### Searching crystals that contain ruthenium for a given density of states near the Fermi level

Target: density of states near the Fermi level equal to 0.488 states/eV per atom within 0.040 states/eV per atom, among 11 crystals that contain ruthenium. Method WC, code FLEUR, one candidate per run. Before these calculations, all crystal structures were relaxed with r2SCAN. Known beforehand for each candidate is its mean atomic mass:

```
candidate    structure  mean atomic mass (u)
CoRu         CsCl type                  80.0
NiRu5            P-6m2                  94.0
RuSn2           I4/mcm                 112.8
Al3CuRu2          Cmmm                  57.8
RuO2          I4_1/amd                  44.4
Zr2RuN3          P-3m1                  54.3
IrRu             P-3m1                 146.6
PtRu            P4/mmm                 148.1
Sr2ZrRuO6       P4/mmm                  46.4
Ni3Pd2RuSi3       Amm2                  63.8
NiRu2           P4/nmm                  86.9
```

The choice is guided by earlier results for crystals that contain ruthenium, where a higher mean atomic mass mostly came with a higher density of states near the Fermi level. First candidate: Sr2ZrRuO6, with a density of states near the Fermi level of 0.340 states/eV per atom. The result is too low. Al3CuRu2, whose mean atomic mass is 57.8 u and so higher, gives 0.320 states/eV per atom. Al3CuRu2 breaks the expected trend, which shows that mean atomic mass does not account for everything. Since the value is too low, a higher mean atomic mass is needed. CoRu, with 80.0 u, gives 1.943 states/eV per atom. A linear estimate through the last two runs gives about 60.1 u in mean atomic mass. The closest candidate not yet run is Ni3Pd2RuSi3, at 63.8 u. It gives 0.470 states/eV per atom. That is close enough to 0.488 states/eV per atom to be within the tolerance, so this crystal is the one sought.